Calculations with LDA in CP2K were run on one candidate at a time to find which of 12 crystals of two elements had an elastic constant C11 of 419.90 GPa, within 10.00 GPa.

For each candidate, volume per atom was available from earlier calculations and is shown here.

| candidate | structure | volume per atom (Å³) |
|---|---|---|
| MoS2 | P6_3/mmc | 16.930 |
| Si7Ge | P-43m | 19.811 |
| Si5Pb | P3m1 | 21.948 |
| Ag3Hg | Cu3Au type | 17.184 |
| MnSi2 | I4/mcm | 11.960 |
| Cu2O | Pn-3m | 12.380 |
| Bi2O3 | Fd-3m | 16.979 |
| Tl2Te5 | I4/m | 33.263 |
| SnC | P6_3mc | 15.217 |
| GeC | P3m1 | 11.431 |
| CaTl3 | Cu3Au type | 26.183 |
| CdSe | zinc blende | 27.535 |

The choice was guided by earlier results for crystals of two elements: in most of them, a larger volume per atom came with a lower elastic constant C11. The first calculation, for Si5Pb, gave 141.13 GPa. To bring the value up toward the target, GeC was taken next for its smaller volume per atom of 11.431 Å³. The result was 447.77 GPa. The last two results, joined by a straight line, suggested a volume per atom of about 12.387 Å³. The next run was therefore for Cu2O, at 12.380 Å³, and gave 150.66 GPa. The result was below the target, so the next candidate had a smaller volume per atom. This was MnSi2 (11.960 Å³), which gave 414.28 GPa. This crystal was accepted as the one sought, which ended the search.